The task is to find, among 13 crystals that contain fluorine, a crystal with a volume per atom of 13.63 Å³ to within 0.30 Å³. Each candidate is calculated in turn with PBEsol in Quantum ESPRESSO.

The following table collects the mean atomic mass, which is known in advance for all candidates.

```
candidate         structure  mean atomic mass (u)
LiIn4F5                R-3m                    56
LiMnF3     cubic perovskite                    24
Na3TeF                Pm-3m                    43
KCdGeO3F              P-6m2                    42
CsCaF3     cubic perovskite                    46
Mg2FeF6               Fm-3m                    24
LaYCF                  R-3m                    65
LiScN2F2             P2_1/c                    20
CsNa3F4               Pm-3m                    35
PbClF                P4/nmm                    87
RbNaBi2F8              P2/m                    57
LiNbF3             P6_3/mmc                    31
Na2ScInF6             Fm-3m                    32
```

For crystals that contain fluorine, earlier results indicate that the volume per atom is mostly larger where the mean atomic mass is higher, and the search made use of this.

The first candidate is Na2ScInF6, whose volume per atom comes out as 17.94 Å³. This is too high, so a crystal with a lower mean atomic mass comes next: LiScN2F2, whose mean atomic mass is 20 u. It gives 11.53 Å³. Since the result lies below the target, we turn to a crystal with a higher mean atomic mass, namely LiNbF3 (31 u), which yields 17.36 Å³. The result is above the target, so LiMnF3, with a lower mean atomic mass of 24 u, is calculated next and gives 13.67 Å³. Since this result lies within the tolerance, the crystal is the one sought, and no further candidates were needed.